At what pressure does the mean nearest-neighbour distance of NaEuZn2 (P4/mmm) reach 3.082 Å, to within 0.006 Å? In this example we answer that question with PET-OMat-S calculations in UPET. You cannot pick any setting you like, though. A run can be carried out at 0, 1, 1.5 and 2 GPa only.

We begin at 0 GPa, which gives 3.206 Å.

At the moment the value is too high. It helps to recall that pressure usually brings the atoms closer together. Following this, we choose 1 GPa, and the result is 3.140 Å.

Using a linear estimate based on the last two runs, the target should lie at about 1.88 GPa. We try 2 GPa, the nearest available setting, which gives 3.081 Å.

That is close enough. The answer is 2 GPa, giving 3.081 Å, found in three runs.